From a set of 8 crystals of space group P6_222, a crystal with a maximum zone-centre phonon frequency without LO shift of 415.0 cm⁻¹ is sought, with a tolerance of 40.0 cm⁻¹. The maximum zone-centre phonon frequency without LO shift is computed for one candidate at a time using PBE in CP2K 2026.2.

Values of the volume per atom from earlier calculations are available for each candidate and are shown in the table below.

| candidate | volume per atom (Å³) |
|---|---|
| MoSn2 | 20.37 |
| TaGe2 | 16.55 |
| SiO2 | 13.98 |
| MoC2 | 8.76 |
| CO2 | 8.30 |
| TaAs2 | 17.02 |
| GeO2 | 16.82 |
| MoPb2 | 22.82 |

Earlier results for crystals of space group P6_222 show that those with a larger volume per atom mostly have a lower maximum zone-centre phonon frequency without LO shift. This relation is used to guide the choice of candidates.

TaAs2 is taken as the first candidate. The calculated maximum zone-centre phonon frequency without LO shift is 206.2 cm⁻¹.

Since the result falls short of the target, the next candidate should have a smaller volume per atom. SiO2, at 13.98 Å³, is selected and yields 1154.3 cm⁻¹.

A linear estimate from the two most recent results puts the target near a volume per atom of 16.35 Å³. The nearest remaining candidate is TaGe2 (16.55 Å³), which yields 238.6 cm⁻¹.

The search ends without a match. Based on the results so far and the rule that guided the search, the wanted crystal should have a volume per atom between 13.98 Å³ and 16.55 Å³, but none of the remaining candidates falls in that interval. After three runs, the closest result was that of TaGe2, at 238.6 cm⁻¹.